Using PBE in Quantum ESPRESSO 7.5, the surface energy was calculated for one candidate at a time, to find which of 9 films that contain tungsten reaches 2.62 J/m², within 0.04 J/m².

The mean nearest-neighbour distance of each candidate is known from earlier calculations and listed below.

```
candidate        crystal structure    film  mean nearest-neighbour distance (Å)
NbW6(110)                     C2/m  13.2 Å                               2.6777
W2MoSi5Ge(010)                  Cm   6.9 Å                               2.5511
WSi2(001)                   I4/mmm   3.9 Å                               2.5339
TiWO5(100)                  Pmn2_1   5.7 Å                               1.7820
Nb2WMo(010)                   Cmm2   4.6 Å                               2.6469
NbW2Mo(010)                   Imm2   6.8 Å                               2.7226
TaW2N3(10-10)                P-62c  13.0 Å                               2.1641
Zr3Ru2WSi3(010)               Amm2  11.9 Å                               2.5757
Co3W(111)               Cu3Au type   8.3 Å                               2.4363
```

Earlier data on films that contain tungsten point the way here. Those with a larger mean nearest-neighbour distance mostly show a higher surface energy.

The first candidate is Zr3Ru2WSi3(010), whose surface energy comes out at 2.47 J/m².

Since the value is too low, the next candidate should have a larger mean nearest-neighbour distance. That is Nb2WMo(010), at 2.6469 Å, and it yields 2.58 J/m².

That settles it. This crystal is the one looked for, after two runs in total.